**Finding the biaxial strain in the (001) plane that gives La3InN (Pm-3m) a chosen maximum zone-centre phonon frequency without LO shift**

At which biaxial strain in the (001) plane does the maximum zone-centre phonon frequency without LO shift of La3InN (Pm-3m) come to 323.74 cm⁻¹, within 1.00 cm⁻¹? The following runs with r2SCAN in VASP settle this. In this workflow the setting can take the values 0, +1.5, +3 and +4.5 % and nothing in between.

At 0 %, the first calculation gives 293.75 cm⁻¹. With the first result too low and the first setting already at the edge of the range, there is only one direction left to search. Running +1.5 % next gives 306.50 cm⁻¹. From a straight line through the last two points, the target should lie near +3.5 %. The nearest setting we can use is +3 %, and it gives 315.95 cm⁻¹. Drawing a straight line through the last two results, we expect the target near +4.2 %. We run the closest available setting, +4.5 %, and get 323.20 cm⁻¹. Since this is close enough to 323.74 cm⁻¹, within the tolerance, no further runs are needed. The search took four runs in total.

All runs described so far are summarized below, listed in the order they were performed.

```
strain (%)  max. phonon at Γ, no LO shift (cm⁻¹)
0                                         293.75
1.5                                       306.50
3                                         315.95
4.5                                       323.20
```